## Biaxial strain in the (11-20) plane and the volume per atom of ScAl2InN4 (P3m1)

Calculations with PBE in ABINIT show at which biaxial strain in the (11-20) plane the volume per atom of ScAl2InN4 (P3m1) comes to 12.72 Å³, within 0.02 Å³. Only the settings -2.25, -1.5, -0.75 and 0 % are available for runs.

The search begins at 0 %, with a result of 12.93 Å³. A value that is too high calls for a change of setting. Since stretching a crystal usually gives it more volume, the change went toward -1.5 %. This gave 12.71 Å³. The result lies within the tolerance. No further runs are needed.